**Solving for strain along [1-100] under uniaxial stress at a prescribed band gap of GaInP2 (P3m1)**

Question: at which strain along [1-100] under uniaxial stress does the band gap of GaInP2 (P3m1) reach 1.248 eV, within 0.004 eV? Answered by calculations with HSE06@PBE in GPAW. Structural relaxation was done separately, with PBE. Only the settings -3, -2, -1 and 0 % are available for calculation.

Starting at 0 %: 1.295 eV. Since the first run already sat at an end of the range and came out too high, every remaining candidate lies on one side of it. Next: −2 %. Result: 1.246 eV.

This is within the tolerance, and the search ends. Interpolating between the runs gives about −1.92 % for exactly 1.248 eV.